**Search over biaxial strain in the (0001) plane for a target volume per atom of Ga3InSe2S2 (P3m1)**

Target: a volume per atom of 24.19 Å³ for Ga3InSe2S2 (P3m1), within 0.04 Å³. Parameter: biaxial strain in the (0001) plane. Method: PBE+D3(BJ) in ABINIT. Only the settings -2.25, -1.5, -0.75 and 0 % can be run.

Run 1 at -1.5 % gives 23.66 Å³.

Stretching a crystal usually gives it more volume, and the value so far is too low. The next run accordingly uses 0 % and yields 24.20 Å³. This meets the target of 24.19 Å³ within the tolerance, and the search stops here.